### A crystal with the target formation energy among crystals that contain indium

The question is which of 12 crystals that contain indium reaches a formation energy of −2.009 eV/atom within 0.070 eV/atom. Each candidate gets its own LDA calculation in ABINIT 10.8.3.

Each candidate is listed with its mean atomic mass, known beforehand.

| candidate | structure | mean atomic mass (u) |
|---|---|---|
| AlIn3B2N6 | P31m | 39.8 |
| ScAlIn2N4 | R-3m | 44.7 |
| InNiSb | half-Heusler | 98.4 |
| GaIn2BiO6 | R3 | 60.4 |
| YSc2In2N5 | Imm2 | 47.8 |
| Sc6InSnC2 | Fm-3m | 52.7 |
| ScAl2InO6 | R3 | 31.0 |
| VInFe2 | Heusler | 69.4 |
| Sc8AlInN10 | P2/m | 32.1 |
| InAlN2 | P-6m2 | 42.5 |
| GaInAsN | P3m1 | 68.4 |
| NbInPt | half-Heusler | 134.3 |

For crystals that contain indium, earlier results suggest that the formation energy is mostly higher when the mean atomic mass is higher. I pick the next candidate with this in mind.

The first candidate is GaInAsN, and its formation energy comes out as −0.204 eV/atom.

Too high, so I move to a lower mean atomic mass and pick Sc8AlInN10 (32.1 u). The result is −2.011 eV/atom.

This is the crystal I was looking for.